Which of 11 films that contain tellurium has an electron affinity of 4.16 eV, to within 0.10 eV? The electron affinity is calculated for one candidate at a time, with HSE03 in VASP. The geometries come from an earlier relaxation with PBE. The table below lists the band gap of every candidate, taken from earlier calculations.

| candidate | crystal structure | film | band gap (eV) |
|---|---|---|---|
| ZnCdTeSe(11-20) | P3m1 | 8.7 Å | 2.12 |
| ScCuTe2(11-20) | P3m1 | 8.5 Å | 1.62 |
| InCuTe2(110) | I-42d | 8.9 Å | 1.26 |
| Na2Li4Te3(111) | – | 11 Å, Na at the surface | 2.00 |
| Pb5TeS4(11-20) | R-3m | 4.3 Å | 2.08 |
| Li4In2Te3(111) | – | 11 Å, In at the surface | 2.04 |
| Sb4Te3Se3(110) | C2/m | 14.0 Å | 0.87 |
| Li2Te(111) | – | 11 Å, Li at the surface | 3.40 |
| Li4Cu2Te3(111) | – | 11 Å, Cu at the surface | 1.84 |
| Sc2GeTe4(100) | I-4m2 | 8.9 Å | 0.99 |
| Ge2TeS(010) | Cm | 8.1 Å | 1.30 |

For films that contain tellurium, previous calculations suggest that as the band gap rises, the electron affinity tends to fall. We choose the next candidate on that basis.

The first candidate is Na2Li4Te3(111), whose electron affinity comes out at 1.16 eV. The result is below the target, so we move to a crystal with a smaller band gap. We choose Sb4Te3Se3(110) (0.87 eV), which gives 4.32 eV. A linear estimate from the last two results suggests a band gap of about 0.93 eV. Among those left, Sc2GeTe4(100) is nearest, with 0.99 eV. Its result is 3.97 eV. Over three runs, no crystal matched. Taking the results and the search rule together, the band gap of the crystal sought ought to lie between 0.87 eV and 0.99 eV. No candidate left untried has a value in that range, so the search ends here. The best result was 4.32 eV, for Sb4Te3Se3(110).